**InTe (single layer): determination of the biaxial strain in its plane required for a specified mean nearest-neighbour distance**

We require the biaxial strain in its plane that brings the mean nearest-neighbour distance of InTe (single layer) to 2.851 Å (tolerance 0.001 Å). Runs were made with GPAW at the PBE level. Runs are limited to -1, 0, +1 and +2 %, and no intermediate settings are available.

The initial run was made at 0 % and gave 2.844 Å. With the current result too low, the search moves to +1 %, because stretching a crystal usually moves its atoms apart. The new value is 2.851 Å. That is close enough to the target, and the search stops at this point.